# Search for a given formation energy among crystals of four elements

The aim is to identify, among 12 crystals of four elements, a crystal whose formation energy is −0.4923 eV/atom within 0.1000 eV/atom. Calculations with PBEsol in CP2K are performed on one candidate at a time. The volumes per atom of the candidates are known from previous calculations and are given below.

| candidate | structure | volume per atom (Å³) |
|---|---|---|
| HfTi2CN2 | Immm | 10.3 |
| LaYNb2O8 | C2 | 12.9 |
| HfTiPb2O6 | Amm2 | 13.3 |
| ZnAu2GeTe4 | I-4 | 30.0 |
| Nb4BTe2C | P-3m1 | 16.5 |
| Cs4TaGaCl12 | R-3m | 30.4 |
| Cs3RbAu7Sn2 | R3m | 31.2 |
| Bi2Sb2P3I3 | Cm | 31.4 |
| NiPt6IrSi8 | Cm | 14.5 |
| K2CaC2O6 | R-3m | 13.9 |
| Sr4HfNb3O12 | P-1 | 13.2 |
| TiPtRu2Si4 | Pm | 14.3 |

For crystals of four elements, the volume per atom and the formation energy have been found to rise together in most cases, which informs the selection of the next candidate.

The initial candidate, TiPtRu2Si4, gives a value of −0.6445 eV/atom. This result is too low, so a crystal with a larger volume per atom is taken next: NiPt6IrSi8, whose volume per atom is 14.5 Å³. It gives −0.7283 eV/atom. For NiPt6IrSi8, the result moved away from the target in spite of the rule of thumb. Evidently the volume per atom is not all that matters, and further candidates are considered. As the result is too low, Nb4BTe2C is chosen next, its volume per atom of 16.5 Å³ being larger. It produces −0.5170 eV/atom. The result matches the target of −0.4923 eV/atom, so this crystal is the one sought, found after three runs.